Task: find which of 11 films that contain magnesium has a band gap of 3.002 eV, within 0.100 eV. The band gap is calculated for one candidate at a time with PBEsol in VASP. Earlier calculations give the following values of mean nearest-neighbour distance for the candidates.

| candidate | crystal structure | film | mean nearest-neighbour distance (Å) |
|---|---|---|---|
| MgSiP2(110) | I-42d | 4.1 Å | 2.23 |
| MgIn2Pd3(110) | – | 14 Å, Mg at the surface | 2.76 |
| MgSiO3(001) | C2/c | 9.8 Å | 1.69 |
| Mg2Au3(0001) | P-3m1 | 16.8 Å | 2.70 |
| Mg4ZnO5(110) | I4/m | 18.9 Å | 2.06 |
| MgAg3(100) | – | 8 Å, Mg at the surface | 2.84 |
| MgSe(001) | rock salt | 8.2 Å | 2.67 |
| BaMg2Tl(110) | Heusler | 5.4 Å | 3.18 |
| CaMgC2N4(010) | C2/m | 3.4 Å | 1.46 |
| MgAg2(001) | Cmcm | 11.9 Å | 2.83 |
| MgZnTe2(11-20) | R3m | 6.6 Å | 2.64 |

In earlier results for films that contain magnesium, mean nearest-neighbour distances and band gaps mostly moved in opposite directions: a larger mean nearest-neighbour distance, a smaller band gap. This trend guides the selection here. Run 1: MgAg3(100), 0.000 eV. Too low. Moving to a smaller mean nearest-neighbour distance, MgSiO3(001) (1.69 Å) is calculated and yields 3.013 eV. The search ends here with this crystal. Total: two runs.